To identify a crystal with a longitudinal speed of sound of 5.15 km/s (tolerance 0.10 km/s) among 15 crystals of space group P3m1, candidates were calculated sequentially with PET-OMAD-S+D3(BJ) in UPET. The mean atomic mass of each candidate is already known and is listed below.

| candidate | mean atomic mass (u) |
|---|---|
| Zn3Te2S | 80.57 |
| TiSi3C4 | 22.52 |
| Sc2AlGaN4 | 30.33 |
| Zn3Te2Se | 88.39 |
| Mg4SiSn3N8 | 37.09 |
| AlGaInP3 | 50.74 |
| Ga2AsP | 61.34 |
| Al5InP6 | 36.30 |
| Ga6As5P | 68.66 |
| Mg3Te2S | 60.03 |
| Al2SbAs | 62.66 |
| In2AsP | 83.88 |
| AlIn2AsP2 | 65.58 |
| AlGaIn4N6 | 53.34 |
| Cd6TeSe3S2 | 91.92 |

In earlier results for crystals of space group P3m1, mean atomic mass and longitudinal speed of sound mostly change in opposite directions. Candidates are chosen accordingly.

For AlGaIn4N6, the first candidate, the calculated longitudinal speed of sound is 5.98 km/s.

The result exceeds the target. The next candidate has a higher mean atomic mass: Al2SbAs (62.66 u), which gives 4.94 km/s.

A linear estimate from the last two results gives a mean atomic mass of roughly 60.78 u. The closest remaining candidate is Ga2AsP (61.34 u), with a result of 5.18 km/s.

With this result the target of 5.15 km/s is met. This is the crystal sought.